We looked among 16 crystals that contain zinc for one whose minimum direct gap came to 2.233 eV, within 0.090 eV, calculating one candidate after another with PBE in SIESTA. Before these calculations, the crystal structures had been relaxed with r2SCAN. Each candidate's mean atomic mass was already available and is listed below.

| candidate | mean atomic mass (u) |
|---|---|
| ZnAlInO4 (Imma) | 39 |
| Zn3AlInO6 (R3m) | 39 |
| Zn4CdS5 (P3m1) | 53 |
| MgZn3Cd2O6 (P31m) | 45 |
| ZnCd5Te6 (P31m) | 116 |
| Zn5Te4Se (R3m) | 92 |
| Mg4Zn3O7 (R-3m) | 29 |
| MgZnSi2O6 (C2/c) | 24 |
| Mg5ZnO6 (Amm2) | 24 |
| Zn2TeSe (Pm) | 84 |
| Mg3Zn3SeS5 (P3m1) | 42 |
| Ca5ZnO6 (Amm2) | 30 |
| Mg2Zn3O5 (Cm) | 32 |
| K6ZnSe4 (P6_3mc) | 56 |
| Cs2ZnPbBr6 (P4/mmm) | 102 |
| Zn2SeS (P3m1) | 60 |

For crystals that contain zinc, earlier results suggested that a higher mean atomic mass usually meant a smaller minimum direct gap, so the search followed that lead.

First came Zn4CdS5, and its minimum direct gap turned out to be 1.663 eV. Too low, and the search moved to a lower mean atomic mass, choosing ZnAlInO4 (39 u), which gave 2.241 eV. That was close enough to 2.233 eV, so this crystal was the one the search had been looking for. It took two runs.